# Worked example: searching crystals of space group Cm that contain arsenic for a given mean nearest-neighbour distance

Suppose a mean nearest-neighbour distance of 2.544 Å is required, within 0.010 Å. Which of 15 crystals of space group Cm that contain arsenic provides it? We calculate candidates one at a time, using VASP 6.6.1 with PBE.

The table gives the known mean atomic mass of the candidates.

| candidate | mean atomic mass (u) |
|---|---|
| Tl3AsSe2S | 125.4 |
| In5Sb2As2P | 99.8 |
| Al2SbAs | 62.7 |
| Ag2As2Te3S3 | 84.5 |
| Al5Sb2As2P | 55.9 |
| Ga2In3As5 | 85.9 |
| Ga5Sb2As2P | 77.3 |
| AlGa3As3P | 61.5 |
| AlGa4Sb2As2P | 73.0 |
| Ga8SbAsP6 | 58.8 |
| Al2Ga4As3P3 | 54.2 |
| Al2Ga2AsP3 | 45.2 |
| AlGaIn2SbAs3 | 84.1 |
| Ga3In3SbAs5 | 87.5 |
| Al2InSb2As | 81.2 |

For crystals of space group Cm that contain arsenic, a higher mean atomic mass mostly goes with a larger mean nearest-neighbour distance, as earlier results show. We use this to choose.

We begin with Tl3AsSe2S and obtain 2.642 Å. To bring the result down, the search picks a crystal with a lower mean atomic mass: In5Sb2As2P (99.8 u). It gives 2.686 Å. Here the rule of thumb fails: In5Sb2As2P lies further from the target, so more than mean atomic mass matters. The search proceeds. To bring the result down, the search picks a crystal with a lower mean atomic mass: Al2SbAs (62.7 u). It gives 2.539 Å. This is the crystal we were looking for, so the search ends.